Which of these 13 films with (001) faces comes to an ionisation energy of 5.7 eV within 0.1 eV? Candidates are taken one at a time, with r2SCAN calculations in GPAW 26.7.0. Before these calculations, all structures were relaxed with PBEsol.

The band gap of each candidate is known from earlier calculations:

```
candidate      crystal structure                     film  band gap (eV)
BiVO4(001)                I4_1/a                    8.7 Å           2.15
TiSiO4(001)                 P2/c                    8.9 Å           2.06
KNaH2(001)                     –  11 Å, Na at the surface           3.41
InCl(001)                      –   9 Å, In at the surface           1.92
Sr2Cd3O5(001)                  –  12 Å, Sr at the surface           1.04
Ge(001)                 P4_32_12          7.0 Å, H-capped           1.81
KHgSe(001)                     –    7 Å, K at the surface           1.24
YN(001)                        –    7 Å, Y at the surface           0.71
Cu4Ag2S3(001)                  –   8 Å, Ag at the surface           0.85
CsI(001)               rock salt                    7.6 Å           4.71
PbSe(001)              rock salt                   15.3 Å           0.87
TlHgSe(001)                    –   7 Å, Tl at the surface           0.69
Cu2S(001)                      –   8 Å, Cu at the surface           1.15
```

For films with (001) faces, earlier data show a higher ionisation energy mostly accompanying a larger band gap. That trend informs which candidate comes next.

The first candidate is KHgSe(001), and its ionisation energy comes out as 3.4 eV. That is too low, so a crystal with a larger band gap is next: KNaH2(001), whose band gap is 3.41 eV. It gives 4.6 eV. The value falls short, so we pick CsI(001), with a larger band gap of 4.71 eV. Result: 5.7 eV. That is the one. Three runs in all.